## Search among crystals of space group C2 for a target volume per atom

Which of 13 crystals of space group C2 has a volume per atom of 11.67 Å³, within 0.20 Å³? To answer this, I calculated the volume per atom of one candidate after another with PBE+U in VASP 6.6.1. I used the already known mean atomic masses of the candidates, collected in the following table.

```
candidate     mean atomic mass (u)
SrCoAsO5                     37.68
Li4Mn2Ag2O7                  31.02
Sr6Y2V4O15                   42.49
Fe11CuO16                    33.35
Na2Mn3Te3O16                 35.40
VMn4CdO8                     36.51
CsMnSe2O8                    39.48
VAg4OsO6                     64.05
CaMn4BiO7                    44.68
Mg2Nb2Cr2O9                  32.16
Na2Li4Cr2O7                  19.32
MnMoBiO6                     50.65
Eu2Os3B5                     92.87
```

I picked the next candidate using a trend seen in earlier results for crystals of space group C2, where those with a higher mean atomic mass mostly also have a larger volume per atom.

Starting with VMn4CdO8, I obtain 12.50 Å³. Since the result exceeds the target, the next candidate has a lower mean atomic mass. I took Li4Mn2Ag2O7 (31.02 u) and obtained 10.64 Å³. Drawing a straight line through the two most recent results gives a mean atomic mass of roughly 34.06 u. I therefore calculated Fe11CuO16 (33.35 u), the nearest candidate left, and obtained 11.26 Å³. Since the result falls short of the target, the next candidate has a higher mean atomic mass. I took Na2Mn3Te3O16 (35.40 u) and obtained 11.83 Å³. This crystal is therefore the one I was looking for.